The target is a formation energy of -3.162 eV/atom, with a tolerance of 0.070 eV/atom. There are 17 crystals that contain gallium to choose from. We calculate them one at a time, with r2SCAN in VASP.

Earlier calculations give the mean nearest-neighbour distance of each candidate. The table below lists these values.

| candidate | structure | mean nearest-neighbour distance (Å) |
|---|---|---|
| VGaSe2 | R-3m | 2.572 |
| Ga3InP4 | P-43m | 2.394 |
| AlGa3Sb4 | P3m1 | 2.659 |
| GaIn3Cd2O8 | R-3m | 2.102 |
| TiGa5Cu2 | I4/mmm | 2.618 |
| GaInBN3 | Imm2 | 1.842 |
| SrLi2Ga | R-3m | 2.826 |
| AlGaInSb3 | P6_3mc | 2.697 |
| GaCdSbSe | R3m | 2.566 |
| MnCr3GaIn | P4mm | 2.468 |
| AlGa6InSb8 | F-43m | 2.671 |
| Ga3Ag | Cmmm | 2.832 |
| YGa2InN4 | I-4 | 2.028 |
| Ga2In2AsN3 | Pm | 2.031 |
| Al4GaAsP4 | Cm | 2.375 |
| Y2AlGaO6 | R3 | 2.006 |
| Ga6Cu2AsP3Te4 | Fmm2 | 2.453 |

For crystals that contain gallium, a larger mean nearest-neighbour distance mostly goes with a higher formation energy. Earlier results show this. It helps us pick the next candidate.

First we calculate GaCdSbSe. The result is -0.480 eV/atom. The target is lower than this. We move to a crystal with a smaller mean nearest-neighbour distance. That is Y2AlGaO6, at 2.006 Å. The result is -3.155 eV/atom. Here we have found the crystal we were looking for. No more candidates need checking.